The search covers 14 crystals of three elements, with a target effective hole mass of 0.89 mₑ and a tolerance of 0.05 mₑ. The effective hole mass of one candidate at a time is calculated with r2SCAN+D3(BJ) in the unnamed plane-wave code. The band gap of each candidate is known from earlier calculations and is listed below.

| candidate | structure | band gap (eV) |
|---|---|---|
| H8C16S3 | P2_12_12_1 | 2.957 |
| Ga2InP3 | I-4m2 | 1.687 |
| Hf2GeN4 | I-42d | 2.086 |
| H2Se6C7 | P-1 | 0.962 |
| Zn2Al2Se5 | P-3m1 | 0.820 |
| CeSeO | half-Heusler | 1.129 |
| Zr3HfS8 | P-4m2 | 1.169 |
| Ga2InN3 | I-4m2 | 1.072 |
| ScTaO4 | P-4m2 | 3.072 |
| Au5HI4 | I4/mmm | 0.295 |
| Zr3PtSe8 | P-3m1 | 0.512 |
| H4SeC7 | Pbca | 2.713 |
| Mo2SeS3 | Pm | 0.956 |
| PtSnS4 | P2/m | 1.220 |

As a guide, earlier data on crystals of three elements show that the effective hole mass is mostly larger for those whose band gap is larger. Candidate 1 is Mo2SeS3, and the result is 0.77 mₑ. Too low. Moving to a larger band gap, the next candidate is Ga2InN3 (1.072 eV), with a result of 0.28 mₑ. The result of Ga2InN3 did not follow the working rule and moved away from the target. Other factors besides the band gap are involved, and further candidates are calculated. Since the value falls short of the target, a crystal with a larger band gap is chosen next. This is Ga2InP3, at 1.687 eV, which gives 0.22 mₑ. For Ga2InP3, the result departed from the target, in contrast to the expected trend. This shows that the band gap alone does not decide the result. The search continues. Since the value falls short of the target, a crystal with a larger band gap is chosen next. This is Hf2GeN4, at 2.086 eV, which gives 0.86 mₑ. The result agrees with the target of 0.89 mₑ within the tolerance. The search ends with this crystal.